Let us find, among 13 films with (11-20) faces, one whose ionisation energy is 5.37 eV within 0.07 eV. We calculate the candidates one by one with HSE06 in VASP. The atomic positions and cell shapes were taken from a relaxation with PBEsol. For each candidate, the band gap is known from earlier calculations and is shown in the table.

```
candidate         crystal structure                    film  band gap (eV)
Al2AsP(11-20)                   R3m                   9.9 Å           1.49
NaBiS2(11-20)                     –  8 Å, Bi at the surface           2.50
HgSe(11-20)                wurtzite                   4.3 Å           2.20
CdSe(11-20)                wurtzite                   8.6 Å           2.50
MgZnO2(11-20)                  P3m1                   4.9 Å           3.86
InTlS2(11-20)                  R-3m                   3.8 Å           2.62
Mg2ZnCdO4(11-20)               P3m1                   8.3 Å           3.06
PbS(11-20)                NiAs type                   8.1 Å           1.46
GaAs(11-20)                wurtzite                  10.0 Å           1.89
GaInAs2(11-20)                 P3m1                  10.3 Å           1.65
Al4C3(11-20)                   R-3m                   5.0 Å           0.89
Ge4SnTe4S(11-20)                R3m                   4.2 Å           1.12
Ge3TeSeS(11-20)                P3m1                   9.9 Å           0.93
```

For films with (11-20) faces, earlier results show the band gap and the ionisation energy mostly rising together, so a larger band gap suggests a higher ionisation energy. That guides our choice.

Starting with InTlS2(11-20), we get 6.38 eV. Since the result exceeds the target, the next candidate has a smaller band gap. This is PbS(11-20) (1.46 eV), which gives 4.76 eV. From the last two results, a straight line points to a band gap of about 1.90 eV. Among those left, GaAs(11-20) is closest with 1.89 eV. The calculation gives 5.51 eV. Using a linear estimate through the last two points, we aim for a band gap of about 1.81 eV. That leads us to GaInAs2(11-20), with 1.65 eV, and the result is 5.37 eV. This crystal meets the target, and we have found it after four runs.